For P3N5 (Imm2), the pressure giving a minimum direct gap of 3.86 eV (within 0.01 eV) is determined by a series of r2SCAN runs in VASP. No settings other than 0, 4, 8 and 16 GPa were considered in the runs.

A first run at 16 GPa gives 3.72 eV.
The first run was made at the extreme setting and gave a value that is too low, so only settings on one side remain. The next run, at 4 GPa, gives 3.92 eV.
The target is estimated at about 7.6 GPa by a straight line through the last two points. A run at 8 GPa, the nearest available setting, gives 3.86 eV.
With this, the tolerance is satisfied. In total, three runs were made.